### Tuning the bulk modulus of GaP (zinc blende) through the share of P replaced by As

The aim of this part of the work was to locate the share of P replaced by As for which the bulk modulus of GaP (zinc blende) equals 68 GPa within a tolerance of 1 GPa. The calculations were carried out with PBE in VASP. Since runs are possible only at 0, 25, 50, 75 and 100 %, the answer is restricted to these values.

Starting at 100 %, we obtain 61 GPa. With the first run at the edge of the range giving too low a value, the search could continue in one direction only, and the run at 50 % then gave 68 GPa. This is close enough to the target of 68 GPa to fall within the tolerance, which ended the search.